## Which strain along [001] under uniaxial stress gives ZrHfSe2S2 (Cm) the volume per atom we want?

Using PBE+D3(BJ) in GPAW, I look for the strain along [001] under uniaxial stress at which the volume per atom of ZrHfSe2S2 (Cm) equals 23.188 Å³, within 0.020 Å³. For this exercise, runs are possible at 0, +0.75, +1.5 and +2.25 % only.

I start at 0 % and get 22.957 Å³.

The current result is too low. I use the fact that stretching a crystal usually gives it more volume to choose the side, and run +1.5 %. The result is 23.178 Å³.

That is close enough to 23.188 Å³, and the search ends.